The task is to find which of 12 crystals that contain magnesium has a volume per atom of 11.116 Å³, to within 0.700 Å³. Calculations with PET-OMAD-S in UPET give the volume per atom of one candidate at a time.

The following table gives the known mean atomic mass of all candidates.

| candidate | structure | mean atomic mass (u) |
|---|---|---|
| LiMgAgSn | F-43m | 64.46 |
| Mg4TeSe3 | P-43m | 57.72 |
| NaMgSb | P4/nmm | 56.35 |
| Mg5TeSe2S2 | Cm | 47.12 |
| Mg2HfGeSe6 | R3 | 77.36 |
| MgPdF6 | R-3 | 30.59 |
| Mg2CdWTe6 | I4/m | 111.05 |
| MgCd2Te3 | Imm2 | 105.32 |
| MgPd | P4/mmm | 65.36 |
| Y3Mg3CuAg2 | Amm2 | 68.77 |
| Mg2SnO4 | spinel | 33.05 |
| BaMgAgGe2 | I-4m2 | 82.95 |

The choice follows a trend from earlier results for crystals that contain magnesium: those with a higher mean atomic mass mostly have a larger volume per atom.

For the first candidate, Mg2HfGeSe6, the calculation gives 22.985 Å³. To bring the result down, the next candidate is Mg2SnO4, whose mean atomic mass of 33.05 u is lower. It gives 11.299 Å³. This crystal fits the target of 11.116 Å³, and the search concludes after two runs in total.